The aim is to find the strain along [0001] under uniaxial stress that brings the transverse strain of BaTiO3 (R3m) to −0.16 %, with a tolerance of 0.02 %. Runs were done with PBE in VASP. Calculations can be carried out at -2, -1, +1 and +2 % only.

The initial run was done at −2 % and yields 0.19 %.

The value so far is too high. Since a crystal that is stretched in one direction usually shrinks across it, the next run uses +1 %, which gives −0.08 %.

From a straight line through the two most recent results, the target should be met near +1.9 %. The run was made at +2 %, the nearest possible setting, giving −0.15 %.

The target of −0.16 % is thus met within tolerance, and the search stops here.